**Which thickness of a film with (11-20) faces gives Hf3N2 (R-3m) the wanted work function**

Question: at which thickness of a film with (11-20) faces does the work function of Hf3N2 (R-3m) reach 3.158 eV, within 0.005 eV? Calculations with r2SCAN in VASP answer it. Runs are available only at 6.4, 8, 9.6 and 11.2 Å.

The search starts at 6.4 Å. The result is 3.252 eV.
The first run used the setting at the end of the range, and its value was too high. Only settings on one side remain. The next run uses 8 Å and gives 3.250 eV.
That step was too small. The next run goes further, to 11.2 Å. It gives 3.158 eV.
That is close enough to 3.158 eV. Search done after three runs.